Finding the strain along a shortest lattice vector under uniaxial stress at which Mo2SeS3 (single layer) reaches the wanted electron affinity

Goal: the strain along a shortest lattice vector under uniaxial stress at which the electron affinity of Mo2SeS3 (single layer) reaches 3.86 eV, within 0.01 eV. Calculations with PBE in PySCF 2.15.1 answer this. Relaxation of the structures was done earlier, with PBEsol. Only the settings -1.6, -0.8, 0, +0.8 and +1.6 % are available for runs.

Starting at -1.6 % gives 3.82 eV.

Since the first run, at an extreme setting, came out too low, settings on only one side are left. Next: -0.8 %, giving 3.86 eV. The target, 3.86 eV, is met within tolerance. Search complete.